**Tuning the band gap of AlB5N6 (P-62m) through the strain along [1-100] under uniaxial stress**

The band gap of AlB5N6 (P-62m) depends on the strain along [1-100] under uniaxial stress. We look for the strain along [1-100] under uniaxial stress that gives 4.420 eV, within 0.009 eV. For this we run r2SCAN+D4 calculations in VASP 6.6.1. The structures used here come from an earlier relaxation with PBE+D3(BJ). Only a fixed set of settings is available. These are -4.5, -3, -1.5 and 0 %.

We start at -3 %. The result is 4.318 eV. Too low so far. A single run cannot show the direction. We therefore try 0 %, which gives 4.425 eV. The tolerance is met. The search took two runs in total.